## Solution: the thickness of a film with (110) faces needed for a given net spin moment per atom of MnAlCo2 (Heusler)

We look for the thickness of a film with (110) faces that brings the net spin moment per atom of MnAlCo2 (Heusler) to 1.63 μB, allowing a deviation of 0.02 μB. Each run uses r2SCAN in the unnamed plane-wave code. The available settings are 4, 6, 8 and 9.9 Å, and no other values can be run.

Starting at 6 Å, we obtain 1.46 μB. Too low so far. To learn which way the value moves, we make a second run at 4 Å, which gives 1.63 μB. This is within the tolerance of the target, so the search ends here.